Among 16 crystals that contain tantalum, one is sought whose formation energy lies within 0.1000 eV/atom of -1.2729 eV/atom. The formation energy is obtained candidate by candidate from r2SCAN calculations in VASP. Values of the mean nearest-neighbour distance from earlier calculations are given for each candidate in the table below.

| candidate | structure | mean nearest-neighbour distance (Å) |
|---|---|---|
| Ta3NbN4 | C2/c | 2.204 |
| Ta5VN6 | P-6 | 2.070 |
| Ta2W2Mo3 | C2/m | 2.747 |
| TaWN2 | Imm2 | 2.198 |
| LiTaS3 | R3c | 2.363 |
| TaNb5C6 | P-62m | 2.236 |
| TaNbP2O10 | Pm | 1.692 |
| ScTaPb2O6 | Pmm2 | 2.050 |
| TaWSi2C4 | P3m1 | 1.946 |
| ZrTiTa2N4 | Pmm2 | 2.184 |
| Ta2Nb2CN3 | Cm | 2.160 |
| Ta4Si7Ge | Imm2 | 2.672 |
| TiTaN2 | Imm2 | 2.165 |
| Ta3Re7 | P3m1 | 2.716 |
| LaTa2AlSe8 | C2 | 2.514 |
| TaC | NiAs type | 2.276 |

In earlier results for crystals that contain tantalum, those with a larger mean nearest-neighbour distance have mostly shown a higher formation energy. The search makes use of this.

1. ZrTiTa2N4 is taken first. Its formation energy is -1.5648 eV/atom.
2. The value lies below the target, so TaC, whose mean nearest-neighbour distance of 2.276 Å is larger, is calculated next, giving -0.3826 eV/atom.
3. A straight line through the last two results puts the target at a mean nearest-neighbour distance of about 2.207 Å. Of the candidates left, Ta3NbN4 comes nearest (2.204 Å), and it gives -1.2838 eV/atom.

That result is within the tolerance, and this crystal is therefore the one sought.